Using PET-MAD-S 1.6+D3(BJ) in UPET, we searched for the pressure giving a mean nearest-neighbour distance of 2.0648 Å for LuNbO4 (P-4m2), to within 0.0007 Å. The available runs covered 0, 5, 15 and 20 GPa and no other settings.

The first run, at 20 GPa, gave 2.0513 Å. The result so far was too low. It is known that pressure usually brings the atoms closer together, so 5 GPa was chosen next and gave 2.0608 Å. From a straight line through the last two points, the target lay at about -1.3 GPa. The run at 0 GPa, the nearest setting, gave 2.0649 Å. It was within the tolerance, so the search stopped there.